Setting the density of YAlO3 (R-3c) by biaxial strain in the (0001) plane

The aim is to find the biaxial strain in the (0001) plane at which YAlO3 (R-3c) has a density of 5.33 g/cm³ to within 0.01 g/cm³, using PBEsol in VASP. Calculations can only be run at the following settings: 0, +0.5, +1 and +1.5 %.

The first run, at 0 %, gives 5.42 g/cm³.

The current value is too high. As stretching a crystal usually lowers its density, +1 % is the sensible next step, and it gives 5.34 g/cm³. So +1 % is the answer, with 5.34 g/cm³, found in two runs.